How to screen films with (0001) faces for a target ionisation energy

This search goes through 12 films with (0001) faces to find one with an ionisation energy of 6.276 eV, within 0.200 eV. The ionisation energy is calculated with WC in GPAW 26.7.0, one candidate at a time. Before these calculations, the crystal structures had been relaxed with PBE. The table below collects the band gap for all candidates, known from earlier calculations.

```
candidate,crystal structure,film,band gap (eV)
Ge3N4(0001),P6_3/m,4.7 Å,0.394
Si5Se2O8(0001),–,"9 Å, Se at the surface",2.356
Tl6TeO6(0001),R-3,11.2 Å,1.699
Si(0001),P6_3/mmc,"9.5 Å, H-capped",0.801
Si3N4(0001),P6_3/m,7.3 Å,1.864
Rb2KBi(0001),–,"12 Å, K at the surface",0.166
SiO2(0001),–,"9 Å, O at the surface",3.646
AlGaO3(0001),R-3,8.9 Å,3.467
SrCd2P2(0001),P-3m1,14.6 Å,0.602
SnO2(0001),P3_221,10.6 Å,1.723
Si5S2O8(0001),–,"9 Å, S at the surface",2.849
CsRb2Bi(0001),–,"12 Å, Cs at the surface",0.149
```

Among films with (0001) faces, those with a larger band gap have mostly shown a higher ionisation energy in earlier results. That rule guides the choice here.

Starting with CsRb2Bi(0001), the calculation yields 1.926 eV. This is too low, so a crystal with a larger band gap is taken next: Si5S2O8(0001), with 2.849 eV. It gives 7.122 eV. Using a straight line through the two latest results, the estimate is a band gap of about 2.409 eV. Of the candidates left, Si5Se2O8(0001) (2.356 eV) is closest, and its result is 6.425 eV. Here we have found the crystal we wanted, after three runs.